At which pressure does the longitudinal speed of sound of Sn (diamond) reach 3.970 km/s, within 0.020 km/s? PBEsol calculations in Quantum ESPRESSO 7.5 answer this. Only the settings 0, 2, 4 and 6 GPa can be computed.

Starting at 2 GPa, the value is 3.700 km/s.

Below the target, and with one run the way to go is unclear. The run at 4 GPa gives 3.843 km/s.

A straight line through the two latest results meets the target near 5.8 GPa, so the next run uses 6 GPa and gives 3.973 km/s.

That result meets the target of 3.970 km/s within the tolerance. The search stops after three runs.